The task is to find which of 9 crystals of space group P-3m1 has a formation energy of −0.9421 eV/atom, within 0.1000 eV/atom. The formation energy is computed with r2SCAN in VASP, one candidate at a time. Earlier calculations give the following values of mean nearest-neighbour distance for the candidates:

| candidate | mean nearest-neighbour distance (Å) |
|---|---|
| Mg2Cd4Se3S3 | 2.737 |
| Cr3NiAs4 | 2.521 |
| CaMg2S3 | 2.654 |
| LaSc2AlO6 | 2.097 |
| Ba2Ti3PbO9 | 2.152 |
| HfTa | 3.027 |
| Al2SnC2 | 2.187 |
| CsInMo2O8 | 1.914 |
| TiNbAlC | 2.329 |

Earlier results for crystals of space group P-3m1 show that those with a larger mean nearest-neighbour distance mostly have a higher formation energy. We use this to guide the choice of the next candidate.

1. Starting with LaSc2AlO6, we obtain −3.3396 eV/atom.
2. The result falls short, so we pick Mg2Cd4Se3S3, with a larger mean nearest-neighbour distance of 2.737 Å. Its result is −0.9703 eV/atom.

That result is within the tolerance, so this crystal is the one sought.